Screening of films that contain tin for a target surface energy

Sought: a crystal, out of 11 films that contain tin, whose surface energy is within 0.040 J/m² of 0.963 J/m². Method: CHGNet 0.3.0. Program: the chgnet package. One candidate per run. The candidates and their mean nearest-neighbour distance, taken from earlier calculations:

```
candidate        crystal structure    film  mean nearest-neighbour distance (Å)
GeSn3C2(11-20)                P3m1   5.7 Å                                2.084
Ag3Sn(100)                    Pmmn   4.8 Å                                2.903
SnSiO4(010)                   Cmmm  12.7 Å                                1.852
Cs2SnCl6(100)                Fm-3m  15.2 Å                                2.745
TiCo2Sn(110)               Heusler   6.4 Å                                2.559
Mn3Sn(0001)               P6_3/mmc   8.6 Å                                2.676
SnPb4Te4Se(100)               Imm2   6.9 Å                                3.075
SnO2(100)                   rutile   9.7 Å                                2.059
GeSn2C(100)                 Pmn2_1   3.9 Å                                2.248
ZrNiSn(110)           half-Heusler   6.4 Å                                2.617
SnPbTe2(11-20)                R-3m   9.0 Å                                2.997
```

Earlier results for films that contain tin show that those with a larger mean nearest-neighbour distance mostly have a lower surface energy. This guides the choice of candidates.

First, TiCo2Sn(110) is calculated, giving 0.879 J/m². Since the result falls short of the target, the search turns to GeSn2C(100), whose mean nearest-neighbour distance is smaller, at 2.248 Å. Its result is 0.579 J/m². Contrary to the rule, GeSn2C(100) lies further from the target than the previous candidate, so the mean nearest-neighbour distance does not determine the result alone. Since the result falls short of the target, the search turns to SnSiO4(010), whose mean nearest-neighbour distance is smaller, at 1.852 Å. Its result is 0.983 J/m². This crystal satisfies the tolerance for the target value 0.963 J/m², which ends the search after three runs.